## The electronic permittivity of crystals of four elements and the selection of a candidate

Which of 13 crystals of four elements has an electronic permittivity of 4.0, within 0.2, is settled here by calculating the candidates one after another with PBEsol in VASP. The table below lists the minimum direct gap of each candidate, taken from earlier calculations.

| candidate | minimum direct gap (eV) |
|---|---|
| BaSrTiO4 (I4mm) | 2.047 |
| BaSrHf2O6 (R3m) | 3.620 |
| Y2CN2O2 (P-3m1) | 3.918 |
| ZrSnPb2O6 (Fm-3m) | 2.487 |
| ScAl2GaN4 (P2/m) | 1.766 |
| MgAlGaO4 (Imma) | 3.897 |
| MgSc4ZnO8 (F-43m) | 3.537 |
| Li6PIO5 (F-43m) | 5.276 |
| LiHfAlPd (F-43m) | 1.328 |
| MgBeCdS3 (P3m1) | 2.075 |
| Zn2AlCuS4 (I-42m) | 1.710 |
| SrCa3Nb2O9 (P-3m1) | 3.021 |
| CsRbAg4I6 (Amm2) | 2.158 |

Earlier results for crystals of four elements show that those with a larger minimum direct gap mostly have a lower electronic permittivity. This guides the choice among the candidates.

First, BaSrTiO4 is calculated, giving an electronic permittivity of 5.2. Since the value is too high, a crystal with a larger minimum direct gap is chosen next. This is ZrSnPb2O6, with 2.487 eV, and it gives 6.6. Moving away from the target, the result for ZrSnPb2O6 runs against the rule of thumb, and minimum direct gap evidently is not all that counts. The search goes on. Since the value is too high, a crystal with a larger minimum direct gap is chosen next. This is SrCa3Nb2O9, with 3.021 eV, and it gives 4.0. Since the result is close enough to the target of 4.0, this is the crystal sought, found after three runs.